**Ga3AsP2 (P3m1): finding the strain along [0001] under uniaxial stress that gives a target band gap**

The question addressed by these PW91 calculations in GPAW 26.7.0 is at which strain along [0001] under uniaxial stress the band gap of Ga3AsP2 (P3m1) equals 1.404 eV, within a tolerance of 0.009 eV. Before these calculations, all structures were relaxed with LDA. Runs can be performed at 0, +0.75, +1.5 and +2.25 %, and at no settings in between.

At +1.5 %, the first calculation gives a value of 1.293 eV.

As the result is too low and the direction of change is not yet known, we try +0.75 % next and obtain 1.369 eV.

Since the change was in the right direction but too small, the next calculation goes further, to 0 %, and gives 1.406 eV.

This is within the tolerance of the target, so the search ends here.